Which of 10 crystals of space group P3m1 reaches a volume per atom of 24.615 Å³, within 0.500 Å³? LDA calculations in VASP test one candidate at a time. Each candidate's mean atomic mass is known beforehand and listed below.

| candidate | mean atomic mass (u) |
|---|---|
| GeSn4C3 | 72.9 |
| B3AsPN | 25.4 |
| SiSeS | 46.4 |
| Fe3CoNiPt | 80.0 |
| ZnCdSe2 | 83.9 |
| CdHgS2 | 94.3 |
| Ti2GeSnC2 | 51.8 |
| ZnCd5Te6 | 116.1 |
| TaNbCN | 75.0 |
| HfSiSnC | 84.3 |

The choice is guided by earlier results for crystals of space group P3m1: a higher mean atomic mass has mostly come with a larger volume per atom. First up is GeSn4C3, at 18.364 Å³. To go up, the next choice is CdHgS2, whose mean atomic mass of 94.3 u is higher. It gives 24.448 Å³. This crystal is the one the search was looking for.